This section describes a search among 8 crystals of four elements for a minimum direct gap of 1.600 eV (tolerance 0.200 eV). Candidates were calculated sequentially with PBE in VASP.

For reference, the values of volume per atom obtained in earlier calculations are summarised below for all candidates.

| candidate | structure | volume per atom (Å³) |
|---|---|---|
| SrBPF10 | P-62m | 13.78 |
| Cs3SbAsBr9 | P3m1 | 39.12 |
| HfCdSi2O7 | C2 | 12.56 |
| LaBi2ClO4 | P4/mmm | 18.40 |
| MgH4Cl2O2 | C2/m | 13.56 |
| K2SnI3Br3 | Fmm2 | 40.72 |
| Ca2Zn2CdO5 | R3m | 15.51 |
| LuYTa2O8 | C2 | 12.26 |

Previous results for crystals of four elements show a general tendency for the minimum direct gap to be smaller when the volume per atom is larger, and candidates were chosen with this in mind. The first calculation, for LuYTa2O8, yields a minimum direct gap of 4.192 eV. This is too high, so a crystal with a larger volume per atom was chosen next: LaBi2ClO4, with a volume per atom of 18.40 Å³. It gives 1.618 eV. This is the crystal sought, identified after two runs.